### Setting the maximum zone-centre vibration frequency of Ge (diamond) by share of Ge replaced by Si

The goal is the share of Ge replaced by Si at which Ge (diamond) has a maximum zone-centre vibration frequency of 289 cm⁻¹, to within 10 cm⁻¹. Each run uses PBEsol in the unnamed plane-wave code. Only 0, 37.5, 62.5, 87.5 and 100 % are open to calculation.

We start at 62.5 % and get 465 cm⁻¹.

The value is too high, and one point gives no direction. A second run at 87.5 % gives 497 cm⁻¹.

The direction was wrong. We turn to 37.5 %, on the other side, which gives 399 cm⁻¹.

The value moved toward the target but did not reach it. A run further on, at 0 %, gives 285 cm⁻¹.

Close enough to the target of 289 cm⁻¹. The search ends after four runs.

An interpolation between runs puts exactly 289 cm⁻¹ at about 1.3 %.

All runs described above appear below, in order.

<table>
<tr><th>share replaced (%)</th><th>max. vibration at Γ (cm⁻¹)</th></tr>
<tr><td>62.5</td><td>465</td></tr>
<tr><td>87.5</td><td>497</td></tr>
<tr><td>37.5</td><td>399</td></tr>
<tr><td>0</td><td>285</td></tr>
</table>